For MgZn4SeS4 (R3m), which biaxial strain in the (0001) plane gives a density of 3.803 g/cm³ within 0.010 g/cm³? Calculations with PET-MAD-S 1.6 in UPET answer this. The calculations cover -1.2, 0, +1.2 and +2.4 %. No other settings are available.

We begin at 0 % and get 3.933 g/cm³. The value so far is too high. Since stretching a crystal usually lowers its density, the next setting is +1.2 %. It gives 3.871 g/cm³. The last two points, joined by a straight line, hit the target near +2.5 %. Next run: +2.4 %. Result: 3.809 g/cm³. That meets the target of 3.803 g/cm³ within the tolerance. No further runs are needed.